## Among crystals of two elements, one with the right effective hole mass

One by one, 12 crystals of two elements can be calculated with PBE in FLEUR MaX-R8.1. The question is which of them has an effective hole mass of 1.0 mₑ, within 0.1 mₑ. The structures themselves come from an earlier relaxation with r2SCAN.

The following table lists the minimum direct gap of the candidates, known from earlier calculations.

| candidate | structure | minimum direct gap (eV) |
|---|---|---|
| Na3Sb | P6_3/mmc | 0.445 |
| LiI | rock salt | 4.303 |
| PbTe | rock salt | 0.802 |
| BAs | zinc blende | 3.275 |
| KI | CsCl type | 3.687 |
| Au2S | Pn-3m | 2.117 |
| AgI | zinc blende | 1.340 |
| BeTe | zinc blende | 3.640 |
| Li3Sb | P6_3/mmc | 1.826 |
| RbBr | rock salt | 4.285 |
| NaBr | rock salt | 4.217 |
| AlP | zinc blende | 3.252 |

Among crystals of two elements, a larger minimum direct gap has mostly gone with a larger effective hole mass in earlier results, and the search uses this to pick candidates.

For BeTe, the first candidate, the result is 0.3 mₑ. The value is below the target, so the next choice is RbBr, with a larger minimum direct gap of 4.285 eV, and it gives 1.5 mₑ. If the last two results are joined by a straight line, the target falls at a minimum direct gap of roughly 4.016 eV. Of the remaining crystals, NaBr (4.217 eV) is nearest, and it yields 1.0 mₑ. This is the crystal the search was looking for, found after three runs.